The task is to determine the strain along [1-100] under uniaxial stress that brings the volume per atom of WMo3SeS7 (P3m1) to 18.11 Å³ ± 0.03 Å³, by calculations with PET-MAD-S 1.6+D3(BJ) in UPET 0.3.1. Runs can be performed at -4.5, -3, -1.5 and 0 % and at no other settings.

Run one is made at -1.5 % and gives 17.97 Å³.

The value so far is too low. Since stretching a crystal usually gives it more volume, the next setting is 0 %. It gives 18.13 Å³.

This meets the tolerance. The search is complete.